Among 9 crystals that contain vanadium, I searched for one whose Grüneisen parameter equals 1.594 to within 0.050, using r2SCAN calculations in VASP 6.6.1, one candidate at a time. From earlier calculations, I have the following values of formation energy for the candidates.

```
candidate        formation energy (eV/atom)
VGaO4 (Cmcm)                          -2.36
VGa (P4/mmm)                          -0.25
VInO4 (Cmcm)                          -2.31
V3Mo (Fm-3m)                          -0.07
V2Sn (I4/mmm)                         -0.09
ScVO4 (Cmcm)                          -3.16
VCr (CsCl type)                        0.05
V2Ga (I4/mmm)                         -0.25
VAlO4 (Cmcm)                          -2.88
```

In earlier results for crystals that contain vanadium, the ones whose formation energy is higher mostly have a Grüneisen parameter that is larger. This trend, which I apply only within crystals that contain vanadium, guided the choice.

The first candidate is VCr, whose Grüneisen parameter comes out as 1.660.

To bring the result down, I turned to V3Mo, which has a lower formation energy of -0.07 eV/atom. Its result is 1.615.

That is within the tolerance of the target, and I stopped the search at this crystal.